Out of 13 crystals that contain calcium, we wanted the one whose mean nearest-neighbour distance is 2.6644 Å, give or take 0.0400 Å. Each candidate was calculated in turn with PBEsol, using VASP 6.6.1.

The table below gives the mean atomic mass of each candidate, which was known in advance.

| candidate | structure | mean atomic mass (u) |
|---|---|---|
| CaZnO2 | Cmmm | 34.4 |
| Ca2IrSnO6 | P4/mmm | 48.7 |
| CaLi2Nb2O7 | Cmcm | 29.3 |
| SrCaPb2O6 | I-42m | 63.8 |
| BaCaZr2O6 | Fm-3m | 45.6 |
| SrCaZrTiO6 | F-43m | 36.3 |
| BaCaPd4As4 | I4/mmm | 90.3 |
| Ca4SbBr2N | I-4m2 | 57.0 |
| CaPb3S4 | Pm-3m | 98.7 |
| BaSrCa2Sn2 | Pmn2_1 | 90.4 |
| Ca3MnReSe7 | I4mm | 76.2 |
| Ca3BBr3N2 | R32 | 44.3 |
| CaGeN2 | R-3m | 35.2 |

A helpful pattern from earlier work on crystals that contain calcium is that those with a higher mean atomic mass mostly have a larger mean nearest-neighbour distance. We can use that to decide which candidate to try. Starting with Ca2IrSnO6, the calculated mean nearest-neighbour distance is 2.1309 Å. This is less than the target, which points toward a higher mean atomic mass. Ca3MnReSe7, with 76.2 u, gives 2.5880 Å. The value is too low. Going to a higher mean atomic mass leads to BaCaPd4As4 at 90.3 u, which gives 2.6989 Å. This is close enough to the target of 2.6644 Å, so the search ends here, after three runs.